At which share of Cd replaced by Al does the maximum gap near the Fermi level of Zn2Cd4Te3Se3 (Cm) reach 0.448 eV, within 0.006 eV? We answer this with a series of PBE calculations in VASP. Only the settings 0, 8.33, 12.5 and 25 % were available for the calculations, and any answer must be drawn from them.

The first run, at 12.5 %, gives 0.427 eV.

The value is too low. Because one run cannot indicate the direction, a second one at 8.33 % is needed, and it gives 0.446 eV.

That is close enough to the target of 0.448 eV, and the search is complete after two runs.